Aim: find the pressure at which the mean nearest-neighbour distance of Sc (hcp) reaches 3.15 Å, within 0.01 Å. Calculations with PBE in CP2K answer this. Only the settings 0, 2, 4 and 6 GPa can be computed.

Run 1 is at 0 GPa. It gives 3.22 Å.

The value is too high. We know that pressure usually brings the atoms closer together. So we move to 4 GPa. The result is 3.15 Å. The result is close enough to the target. No further run is needed.